## Mg4Te3Se (P3m1): the biaxial strain in the (0001) plane for a given in-plane stress

The question is which biaxial strain in the (0001) plane brings the in-plane stress of Mg4Te3Se (P3m1) to 0.29 GPa within 0.06 GPa. It is answered by runs with SevenNet-l3i5 in SevenNet. Results can be obtained at -1, -0.5, +0.5 and +1 % only.

The first run, at -0.5 %, gives -0.32 GPa. So far the value is too low. It is known that more stretching needs more tensile stress. This points to +1 % as the next setting. The result is 0.60 GPa. A linear estimate from the last two runs puts the target at about +0.49 %. The closest setting on offer is +0.5 %. It gives 0.31 GPa. This meets the target of 0.29 GPa. The search took three runs.